The thickness of a film with (111) faces needed for a target ionisation energy in Cu2O (Pn-3m)

The question for this entry: at which thickness of a film with (111) faces does the ionisation energy of Cu2O (Pn-3m) reach 4.762 eV, within 0.020 eV? We answer it with PBE calculations in Quantum ESPRESSO. Calculations can be done at 5, 7.5, 10 and 12.4 Å, and at no other setting.

Starting point: 5 Å, which gives 5.227 eV. With the first run at an end of the range and its value too high, there is just one side left to search. Next in line is 7.5 Å, giving 4.851 eV. We moved in the right direction, just not far enough. The next run is at 12.4 Å, further on, and gives 4.754 eV. That is close enough to 4.762 eV to count, so the search ends after three runs.